The aim is to find which of 11 crystals of two elements has a band gap of 1.98 eV, within 0.10 eV. The band gap is calculated for one candidate at a time with mBJ in VASP. All structures used here had previously been relaxed with HSE06. The table lists the mean atomic mass of the candidates, which is already available.

```json
[
  {"candidate": "CdS", "structure": "zinc blende", "mean atomic mass (u)": 72.2},
  {"candidate": "In2O3", "structure": "R-3c", "mean atomic mass (u)": 55.5},
  {"candidate": "BeS", "structure": "P4_2/mnm", "mean atomic mass (u)": 20.5},
  {"candidate": "SiC", "structure": "P3m1", "mean atomic mass (u)": 20.0},
  {"candidate": "SiC", "structure": "R3m", "mean atomic mass (u)": 20.0},
  {"candidate": "BP", "structure": "wurtzite", "mean atomic mass (u)": 20.9},
  {"candidate": "MgO2", "structure": "Pa-3", "mean atomic mass (u)": 18.8},
  {"candidate": "Al4C3", "structure": "R-3m", "mean atomic mass (u)": 20.6},
  {"candidate": "Ga4C3", "structure": "R-3m", "mean atomic mass (u)": 45.0},
  {"candidate": "GeSe2", "structure": "P4_12_12", "mean atomic mass (u)": 76.9},
  {"candidate": "ZrO2", "structure": "rutile", "mean atomic mass (u)": 41.1}
]
```

The choice was guided by earlier results for crystals of two elements, in which a higher mean atomic mass mostly comes with a smaller band gap. For the first candidate, SiC (P3m1), the result is 2.71 eV. The value exceeds the target. Next is BP, whose mean atomic mass is higher, at 20.9 u. The result is 1.95 eV. This crystal is therefore the one that was looked for.